The aim was to find the share of In replaced by Al at which the density of InN (wurtzite) reached 3.4 g/cm³, within 0.2 g/cm³. This was determined by calculations with r2SCAN in VASP. Only the settings 0, 25, 50, 87.5 and 100 % were open to calculation.

The first run, at 50 %, gave 5.5 g/cm³. The result was too high, and by itself it could not show the direction to take. A run at 25 % followed and gave 6.3 g/cm³.

The previous step had gone the wrong way. With the direction reversed, the next run at 87.5 % gave 3.9 g/cm³. Since the previous step had not gone far enough, the next run went on to 100 %. It gave 3.3 g/cm³. This lay within the tolerance, and no further settings were tried.

The runs were entered in the following table in the order in which they were performed.

<table>
<tr><th>share replaced (%)</th><th>density (g/cm³)</th></tr>
<tr><td>50</td><td>5.5</td></tr>
<tr><td>25</td><td>6.3</td></tr>
<tr><td>87.5</td><td>3.9</td></tr>
<tr><td>100</td><td>3.3</td></tr>
</table>